### Number of layers needed to reach a target minimum direct gap in MgI2 (CdI2 type)

For MgI2 (CdI2 type), the question is which number of layers gives a minimum direct gap of 3.665 eV, within 0.020 eV. Calculations with LDA, run in GPAW 26.7.0, are used to answer it. Before these calculations, the structures had been relaxed with another method, r2SCAN+D3(BJ). For this question, results exist at 1, 2, 3 and 4 layers only.

Run one is made at 3 layers. It gives 3.712 eV. This is too high, and with only one run it is not yet clear which way to go. A second run is therefore made at 4 layers, giving 3.671 eV. Since this lies within the tolerance, the search is finished.